**Finding the pressure that gives ScGaSi2O7 (C2) a chosen minimum direct gap**

At what pressure does the minimum direct gap of ScGaSi2O7 (C2) reach 4.957 eV, to within 0.020 eV? We answer this with calculations using MS2 in VASP. The crystal structures used here had been relaxed beforehand with PBEsol. The choice is restricted to 0, 5, 10 and 15 GPa, since these are the only settings at which a run can be made.

At 0 GPa, the starting point, the result is 4.574 eV. An extreme setting was used first, and it produced a value below what we want. The search can only go one way from there. The next run, with 10 GPa, gives 4.944 eV. This result lies within the tolerance, which completes the search.